The task is to find, among 10 crystals that contain phosphorus, a crystal with a minimum direct gap of 1.02 eV within 0.20 eV. We calculate one candidate after another with PBE0, using VASP. The calculations use crystal structures that we relax beforehand with PBE.

We already know the mean atomic mass of all candidates, as the following table shows.

```
candidate,structure,mean atomic mass (u)
GaInAsP,P3m1,72.61
Al3As2P,I-4m2,43.63
ScGa2BP4,Pm,39.89
Mg3P2O8,P2_1/c,20.22
YMg2PO6,Cc,26.45
AlIn2P3,P3m1,58.26
In2AsP,P3m1,83.88
In2PN,P3m1,68.66
Al4In2Sb4AsP,P3m1,77.54
In2SbP,P-4m2,95.59
```

Earlier results for crystals that contain phosphorus show that those with a higher mean atomic mass mostly have a smaller minimum direct gap. I use this to guide the choice.

Our first calculation treats YMg2PO6 and gives a minimum direct gap of 6.07 eV. With the result above the target, we turn to a higher mean atomic mass. The candidate Al4In2Sb4AsP has a mean atomic mass of 77.54 u and gives 0.80 eV. We fit a straight line to the last two results and obtain a mean atomic mass of about 75.41 u for the target. The closest remaining candidate, GaInAsP with 72.61 u, gives 1.05 eV. The result falls within the tolerance, so this is the crystal the search is after.